The aim is to find the thickness of a film with (100) faces at which the ionisation energy of TiO2 (P4_2/mnm) reaches 7.76 eV, within 0.02 eV. This is determined by calculations with PBE in GPAW 26.7.0. The runs are restricted to the settings 4.6, 7, 9.3 and 11.6 Å.

The first setting tested was 9.3 Å, giving 7.68 eV. As the result lies below the target and the trend is not yet known, a second point was calculated at 4.6 Å, with the result 7.96 eV. Since the target is bracketed by the runs at 4.6 Å and 9.3 Å, the next run was placed at 7 Å, giving 7.77 eV. This lies within the tolerance, and the search was completed.

For reference, the runs described above are tabulated below in order of execution.

| thickness (Å) | ionisation energy (eV) |
|---|---|
| 9.3 | 7.68 |
| 4.6 | 7.96 |
| 7 | 7.77 |